A search among crystals of three elements for a chosen Young's modulus

Among 12 crystals of three elements, one was sought whose Young's modulus came to 210 GPa, to within 10 GPa. The candidates were calculated one by one with r2SCAN+D3(BJ), using the unnamed plane-wave code.

The table below lists the volume per atom of the candidates, taken from earlier calculations.

| candidate | volume per atom (Å³) |
|---|---|
| ZrGeO4 (Cmmm) | 11.0 |
| Zr3Se5S (Cm) | 25.1 |
| TaMoS4 (P-6m2) | 18.7 |
| Ta2AsP (Pc) | 16.3 |
| ScSiSe3 (P-31m) | 24.3 |
| LiWO3 (R-3c) | 10.3 |
| YTlO3 (R32) | 14.5 |
| MgGeN2 (P3m1) | 11.8 |
| NbMoS4 (P-6m2) | 18.6 |
| GaInN2 (R-3m) | 10.9 |
| CdPSe3 (R-3) | 24.7 |
| SnTeS (P4_2mc) | 31.0 |

Previous results had indicated that, among crystals of three elements, a larger volume per atom usually meant a lower Young's modulus, and candidates were chosen with this in view. The search began with ZrGeO4, which gave 299 GPa. The result exceeded the target, and a candidate with a larger volume per atom was chosen, YTlO3 at 14.5 Å³. This gave 119 GPa. By a linear estimate through the last two results, the target lay at a volume per atom of about 12.7 Å³. Of those not yet calculated, MgGeN2, at 11.8 Å³, came closest. It gave 203 GPa. It was thus the crystal that had been looked for, with a result matching the target of 210 GPa.